### Finding the pressure that gives ZnSnS2 (P-6m2) a desired minimum direct gap

At which pressure does the minimum direct gap of ZnSnS2 (P-6m2) come to 1.01 eV, within 0.03 eV? We settle this by calculations with GLLB-SC in GPAW. The crystal structures had been relaxed beforehand with rev-vdW-DF2. Calculations are available only at the following settings: 0, 0.5, 1 and 1.5 GPa.

The search opens with a run at 0 GPa, which gives 1.43 eV.

Starting at the limit of the range, the first run gave too high a value. The remaining settings all lie on one side of it. Of these, 1 GPa comes next. Its run gives 1.00 eV.

This is within the tolerance, so the search ends here after two runs.

For reference, an interpolation between the runs gives about 0.977 GPa for exactly 1.01 eV.